## Finding the biaxial strain in the (0001) plane that gives YSc (WC type) a chosen minimum optical phonon frequency

Using PBE in CP2K, we look for the biaxial strain in the (0001) plane that brings the minimum optical phonon frequency of YSc (WC type) to 115.48 cm⁻¹, within 0.50 cm⁻¹. Calculations are available at -2.4, -1.2, 0, +1.2 and +2.4 % and at no other settings.

A first calculation at 0 % yields 111.58 cm⁻¹. That is too low. To find out which way to move, a second run at −1.2 % is needed. It gives 108.54 cm⁻¹. If we draw a straight line through the last two results, it meets the target at roughly +1.5 %. We use the closest setting, +1.2 %, and obtain 113.92 cm⁻¹. From the last two runs, a linear estimate gives about +1.9 %. The run at +2.4 %, the nearest setting available, yields 115.70 cm⁻¹. That is close enough to 115.48 cm⁻¹, and no further runs are needed.

The runs discussed above are gathered in the following table, listed in the order they were carried out.

\begin{tabular}{lr}
\hline
strain (\%) & min. optical phonon at Γ (cm⁻¹) \\
\hline
0 & 111.58 \\
-1.2 & 108.54 \\
1.2 & 113.92 \\
2.4 & 115.70 \\
\hline
\end{tabular}